**Matching a chosen Debye temperature within a set of crystals of three elements**

The question here is which of 11 crystals of three elements has a Debye temperature of 254.19 K, within 9.00 K. We calculate the Debye temperature one candidate at a time, with PET-MAD-S 1.6 in UPET.

From earlier calculations, the volume per atom of every candidate is already known:

| candidate | volume per atom (Å³) |
|---|---|
| NaCu3S2 (C2/m) | 16.4 |
| Ca4Te3Se (Pm-3m) | 31.0 |
| Li3AuBr4 (I4/mmm) | 22.1 |
| NaAsF4 (Cmmm) | 14.1 |
| InHgPt (P3m1) | 22.3 |
| Sc5AlN6 (P31m) | 12.8 |
| Li2AlPd (F-43m) | 14.1 |
| Zn6Se5S (Cm) | 22.2 |
| Si2Ge3Sn (Cmc2_1) | 23.5 |
| MgZn4O5 (I-4m2) | 11.8 |
| RuMoGe (P-6m2) | 14.6 |

In earlier results for crystals of three elements, the Debye temperature was mostly lower where the volume per atom was larger. We use that to pick the next candidate. Our first calculation is for Li3AuBr4, with a result of 195.09 K. That is too low, so we move to a crystal with a smaller volume per atom: NaCu3S2, at 16.4 Å³. It gives 251.04 K. Since the value is within the tolerance, this is the crystal the search was meant to find.